The volume per atom of Zn2Sn2SbAs3 (C2) as a function of share of As replaced by P

The question for Zn2Sn2SbAs3 (C2) is which share of As replaced by P puts its volume per atom at 24.383 Å³, allowing 0.070 Å³ either way. We find out with PBEsol calculations in VASP. The settings available for the runs were 0, 33.3, 66.7, 83.3 and 100 %, and no others.

Our first run is at 33.3 %, and it comes out at 25.709 Å³. Since the value is too high and one run leaves the direction open, we add a run at 0 %, giving 26.499 Å³. A linear estimate from the last two runs puts the target near 89 %, so we run at 83.3 %, the closest setting available, and get 24.588 Å³. From the last two runs, a linear estimate gives about 92 %. We take the nearest available setting, 100 %, and obtain 24.227 Å³. Between the neighbouring settings 83.3 % and 100 %, the result passes from one side of 24.383 Å³ to the other, yet neither value is within the tolerance. We therefore keep 100 %, which gives 24.227 Å³. A straight line through the two results suggests that the target would be met at about 93 %.